## Which strain along [100] under uniaxial stress gives ScNbO4 (Cmmm) the wanted minimum direct gap

This search looks for the strain along [100] under uniaxial stress at which the minimum direct gap of ScNbO4 (Cmmm) comes to 2.07 eV, within 0.01 eV, using LDA in SIESTA. Our setup supports runs at -1.6, -0.8, 0, +0.8 and +1.6 % only.

The search begins at 0 %, with a result of 2.10 eV.

Too high, and with only one run the right direction is unclear, so we probe -1.6 %, which returns 2.16 eV.

From a linear estimate on the last two points, the target lies at about +0.80 %. The run at the nearest setting, +0.8 %, gives 2.07 eV.

The result matches the target of 2.07 eV within the tolerance, and the search stops after three runs.

The runs described above appear below in the order in which they were carried out.

```json
[
  {"strain (%)": 0, "minimum direct gap (eV)": 2.10},
  {"strain (%)": -1.6, "minimum direct gap (eV)": 2.16},
  {"strain (%)": 0.8, "minimum direct gap (eV)": 2.07}
]
```